### Search over biaxial strain in the (100) plane for a chosen band gap of ZrSiO4 (I4_1/amd)

This search determined the biaxial strain in the (100) plane at which the band gap of ZrSiO4 (I4_1/amd) equalled 6.83 eV within 0.01 eV, using HSE06@PBE in GPAW 26.7.0. The geometries used here came from an earlier relaxation with r2SCAN. The runs were restricted to the following settings: 0, +0.5, +1 and +1.5 %.

The search began at +1.5 %, where the calculation gave 6.71 eV. At the outermost setting, the first run had returned a value below the target. The search continued on the one remaining side with +0.5 %, which gave 6.79 eV.

From the last two runs, a linear estimate placed the target at roughly 0.00 %. The nearest setting available was 0 %, which gave 6.83 eV. This lay within the tolerance, and no further settings were tried.